## Picking a crystal from crystals that contain mercury by its density of states near the Fermi level

The question is which of 12 crystals that contain mercury has a density of states near the Fermi level of 0.18 states/eV per atom, within 0.02 states/eV per atom. I calculated candidates one at a time using PBEsol in FLEUR. All structures come from an earlier relaxation with r2SCAN. The table below lists the mean atomic mass of each candidate, which was already known.

```
candidate         structure  mean atomic mass (u)
CdHgO2               P4/nmm                  86.2
Hg3PbTe4              Pm-3m                 164.9
KHgBr3     cubic perovskite                  95.9
HgSnSe2              P4/mmm                 119.3
HgZnTe2                R-3m                 130.3
HgPbTeSe                R3m                 153.6
HgZnTe2              P4/mmm                 130.3
Hg5Te4Se             I4/mmm                 159.2
HgTe              rock salt                 164.1
Hg2SeS                 R-3m                 128.1
In5Hg                 P-6m2                 129.1
Mg2ZnHgO4            P4/mmm                  47.3
```

I chose the next candidate using a trend from earlier results for crystals that contain mercury: where the mean atomic mass is higher, the density of states near the Fermi level is mostly higher as well.

The search starts at HgTe, whose density of states near the Fermi level is 0.61 states/eV per atom. Above the target, so I went to a lower mean atomic mass. CdHgO2 (86.2 u) gives 0.14 states/eV per atom. Drawing a straight line through the last two results points to a mean atomic mass near 92.8 u. I ran KHgBr3, with 95.9 u, and got 0.18 states/eV per atom. That is close enough to 0.18 states/eV per atom, so the search ends with this crystal.